## Picking one of the crystals that contain magnesium by its band gap

Our task is to find a crystal. It should have a band gap of 2.93 eV, within 0.07 eV. The candidates are 9 crystals that contain magnesium, and we calculate them one by one with PBE0@PBE in GPAW. All structures had been relaxed in advance. That relaxation used PBEsol, a different method.

Here are the candidates with their mean atomic mass. These values are known in advance.

| candidate | structure | mean atomic mass (u) |
|---|---|---|
| Mg2Al3GaO8 | Cm | 23 |
| Ba3MgS4 | Pm-3m | 71 |
| Mg3TeC | Pm-3m | 43 |
| Mg3CdS4 | P3m1 | 39 |
| MgZn2HgTe4 | I-42m | 108 |
| MgZnTe2 | P6_3mc | 86 |
| MgZnCd2Se4 | P222_1 | 79 |
| MgZn3O4 | Pm | 36 |
| MgCd2Se3 | Imm2 | 81 |

Earlier work on crystals that contain magnesium gives us a hint. If the mean atomic mass is higher, the band gap is mostly smaller. We follow this hint when choosing.

1. We start with Mg2Al3GaO8. The calculation gives 5.84 eV.
2. The value lies above the target. The next candidate should have a higher mean atomic mass. MgCd2Se3 has 81 u, and it gives 2.74 eV.
3. A straight line through the last two results puts the target at a mean atomic mass of about 77 u. Of the remaining candidates, MgZnCd2Se4 comes nearest (79 u), and it gives 2.86 eV.

This crystal is the one we wanted. The search ends after three runs.